Exercise: search 11 crystals that contain sulfur for a minimum direct gap of 2.0 eV. The tolerance is 0.1 eV. We calculate one candidate at a time with optB88-vdW in CP2K 2026.2. The geometries used here come from an earlier relaxation with PBE.

The following table lists the mean atomic mass of each candidate, which is known beforehand.

| candidate | structure | mean atomic mass (u) |
|---|---|---|
| Pb2SeS | R-3m | 131.4 |
| Ge6Te3Se2S | C2 | 84.0 |
| Ti4SN4O | Cm | 29.6 |
| Zn4Cd4SeS7 | P3m1 | 63.4 |
| NaS2 | I-42d | 29.0 |
| Pb6SeS5 | C2/m | 123.5 |
| NaYS2 | R-3m | 44.0 |
| Al5AgS8 | F-43m | 35.7 |
| Cd4SeS3 | P3m1 | 78.1 |
| ScAlGaInS6 | R3 | 44.9 |
| Cu3AuSO | R3m | 72.6 |

Earlier results for crystals that contain sulfur show a trend. Those with a higher mean atomic mass mostly have a smaller minimum direct gap. We use this to guide the choice.

The first candidate is ScAlGaInS6. Its minimum direct gap comes out as 1.7 eV.

This is too low. So we choose a crystal with a lower mean atomic mass: Al5AgS8, with 35.7 u. It gives 1.4 eV.

The result for Al5AgS8 moved away from the target. This goes against the rule of thumb. Clearly the mean atomic mass is not all that counts. We continue the search. We are below the target. We therefore move to a lower mean atomic mass. The candidate NaS2 has 29.0 u and gives 2.0 eV.

The result agrees with the target 2.0 eV within the tolerance. The search ends with this crystal after three runs.